### Screening crystals of space group I-4 for a chosen band gap

The question here is which of 10 crystals of space group I-4 has a band gap of 0.54 eV, within 0.09 eV. We calculate the band gap one candidate at a time with r2SCAN in the unnamed plane-wave code. The geometry of each crystal comes from an earlier relaxation with PBEsol.

The table below gives the mean atomic mass of each candidate, which we know in advance.

```
candidate   mean atomic mass (u)
MnGaCu2Te4                    95
ZnAu2SnSe4                   112
AlGaCu2Se4                    67
CsAs4F13                      38
Tl2CuAgS4                     89
VGaCu2Se4                     70
Sc2CuAgS4                     49
Al2CuAgS4                     44
GaCu2BiSe4                    90
GaInTe5                      118
```

For crystals of space group I-4, earlier results suggest that a higher mean atomic mass mostly goes with a smaller band gap. That tells us which candidate to try.

We start with ZnAu2SnSe4, and its band gap comes out as 0.00 eV. This is below the target. The next crystal is MnGaCu2Te4, whose mean atomic mass of 95 u is lower. It gives 0.00 eV. As the result falls short of the target, Tl2CuAgS4, with a lower mean atomic mass of 89 u, is calculated next and gives 0.00 eV. With the value below the target, VGaCu2Se4 is tried next for its lower mean atomic mass of 70 u. The result is 0.78 eV. Here is where the search stops. The rule that guided us, together with everything computed so far, puts the mean atomic mass we need somewhere between 70 u and 89 u, and none of the remaining candidates lies in that range. The nearest result came from VGaCu2Se4, with 0.78 eV, compared with the target of 0.54 eV.